## Search for the strain along [11-20] under uniaxial stress that yields a specified uniaxial stress in GaInSeS (R3m)

The question addressed here is which strain along [11-20] under uniaxial stress yields a uniaxial stress of −2.4 GPa for GaInSeS (R3m), within 0.2 GPa. It is answered by PBE+D3(BJ) calculations in VASP. The settings accessible to the calculations are restricted to -3, -1.5, +1.5 and +3 %.

A first run at +1.5 % gives 1.0 GPa. The last value was found to be too high. This points to the side of −3 %, because more stretching needs more tensile stress, and a value of −2.4 GPa was obtained with that setting. This is within the tolerance of the target, −2.4 GPa, and the search was ended after two runs.